At which biaxial strain in the (001) plane the Fermi velocity of V (bcc) comes to 4.043 ×10⁵ m/s, within 0.004 ×10⁵ m/s, is settled here by calculations with PBEsol in FLEUR MaX-R8.1. Only the settings -1, -0.5, 0, +0.5 and +1 % were available for the runs.

At 0 %, the first run yields 4.105 ×10⁵ m/s. One run does not reveal in which direction a lower value lies, so a second run is made at +0.5 %. The result is 4.078 ×10⁵ m/s. Linear estimation from the last two runs gives about +1.15 %. Of the available settings, +1 % lies nearest, and it yields 4.040 ×10⁵ m/s. This is within the tolerance, so the search ends here.

All of the runs described so far are summarised below, in the sequence in which they were performed.

| strain (%) | mean Fermi velocity (×10⁵ m/s) |
|---|---|
| 0 | 4.105 |
| 0.5 | 4.078 |
| 1 | 4.040 |